### Identification of a crystal with a specified elastic constant C12 among crystals that contain sodium

It is asked which of 14 crystals that contain sodium has an elastic constant C12 of 30.0 GPa, within 3.0 GPa. The elastic constant C12 is calculated with SevenNet-l3i5+D3(BJ) in SevenNet for one candidate at a time.

From earlier calculations, the formation energy is known for each of the candidates. The table below gives these values.

| candidate | formation energy (eV/atom) |
|---|---|
| Na2La2Si3O10 (I4/mmm) | -2.82 |
| Na2InH4BrO4 (P4/nmm) | -1.38 |
| CsNaI2O8 (R-3m) | -0.79 |
| RbNaTa2O6 (P4/mmm) | -2.66 |
| Na2NbBiO6 (R3) | -1.81 |
| NaYSn2O6 (P4/mmm) | -2.09 |
| RbNaHI (P4mm) | -0.85 |
| KNaTa2O6 (P4/mmm) | -2.71 |
| RbNaI2O8 (R-3m) | -0.78 |
| NaBiO3 (R-3c) | -1.19 |
| NaNbO3 (R3c) | -2.46 |
| Na5Cl4F (I4/mmm) | -2.02 |
| Na3LiS4 (P-3m1) | -0.96 |
| NaLiNbSbO6 (R3) | -2.09 |

Earlier results for crystals that contain sodium show that those with a higher formation energy mostly have a lower elastic constant C12. This is used to guide the choice of candidates.

The calculation is first performed for NaNbO3, yielding an elastic constant C12 of 78.8 GPa.

This result is too high, so a crystal with a higher formation energy is taken next: Na2InH4BrO4, with a formation energy of -1.38 eV/atom. It gives 28.2 GPa.

The result lies within the tolerance of the target, so this is the crystal that was looked for, and the search is concluded after two runs.